# BiSbTe2Se (R3m): uniaxial stress against strain along [0001] under uniaxial stress

Target: uniaxial stress of BiSbTe2Se (R3m) at -0.97 GPa ± 0.08 GPa. Variable: strain along [0001] under uniaxial stress. Method LDA, program CP2K. Runs are available only at -2.4, -1.2, +1.2 and +2.4 %.

Run 1, at +1.2 %: 0.40 GPa. The result is too high, and more stretching needs more tensile stress. That points to -1.2 %, which was run next and gives -0.44 GPa.

A line through the last two results gives about -2.7 %. Nearest setting is -2.4 %, result -0.93 GPa. At -2.4 %: -0.93 GPa. Meets -0.97 GPa. Search closed after three runs.